Question: at which biaxial strain in the (001) plane does the mean nearest-neighbour distance of NiF2 (P4_2/mnm) reach 2.0001 Å, within 0.0020 Å? Answered with r2SCAN calculations in VASP 6.6.1. Only the settings -1.6, -0.8, 0, +0.8 and +1.6 % are open for runs.

At 0 % the calculation gives 1.9886 Å.

Current value: too low. It is known that stretching a crystal usually moves its atoms apart. This points to +0.8 % as the next setting, and it gives 2.0013 Å.

That lies close enough to the target of 2.0001 Å, and the search stops here after two runs.